At which strain along [11-20] under uniaxial stress does the density of HfOs2 (P6_3/mmc) come to 18.643 g/cm³, within 0.007 g/cm³? We answer this with r2SCAN calculations in the unnamed plane-wave code. Runs are available at -0.75, 0, +0.75 and +1.5 % and at no other setting.

The first run, at 0 %, gives 18.740 g/cm³.

With the value too high, the study turns to the side that the physics favours, because stretching a crystal usually lowers its density. It runs +1.5 % and obtains 18.642 g/cm³.

With this the search reaches 18.643 g/cm³ within the tolerance and stops.

From an interpolation between the runs, we estimate that +1.485 % gives exactly 18.643 g/cm³.